**The electron affinity of films with (100) faces: locating a crystal with a wanted value**

The task is to find which of 10 films with (100) faces has an electron affinity of 4.11 eV, within 0.04 eV. For this, the electron affinity of one candidate after another is calculated with PBEsol, using VASP. A different method, PBE, had been used to relax the crystal structures before these calculations were made. The table below gives the band gap for each candidate, as obtained in earlier calculations.

| candidate | crystal structure | film | band gap (eV) |
|---|---|---|---|
| ScPO4(100) | I-4 | 14.3 Å | 2.84 |
| B2Te5(100) | I4/m | 8.0 Å | 0.86 |
| Sn2SeS(100) | Pmn2_1 | 4.1 Å | 0.84 |
| SnPb4SeS4(100) | I4mm | 8.5 Å | 1.18 |
| ZrGeO4(100) | Cmmm | 9.9 Å | 0.51 |
| Sr2HfTiO6(100) | I4/m | 11.3 Å | 2.94 |
| HfTiO4(100) | Pmn2_1 | 3.9 Å | 4.21 |
| Zn4CdTe5(100) | I-4m2 | 4.4 Å | 2.07 |
| SnPb4Se5(100) | I4/mmm | 8.8 Å | 0.83 |
| Rb2SnO2(100) | P2_12_12_1 | 11.8 Å | 1.97 |

The choice of candidates can be guided by earlier results for films with (100) faces. In those, the electron affinity was mostly smaller when the band gap was larger.

The search is started with SnPb4SeS4(100). Its electron affinity comes out as 3.48 eV. The result lies below the target. For this reason ZrGeO4(100) is taken next, as its band gap is smaller (0.51 eV). A value of 7.05 eV is obtained. From the last two results, a straight line suggests a band gap of about 1.06 eV. The candidate closest to this is B2Te5(100), with 0.86 eV, and a value of 4.11 eV is found. Since the result is close enough to the target, 4.11 eV, this crystal is taken as the answer.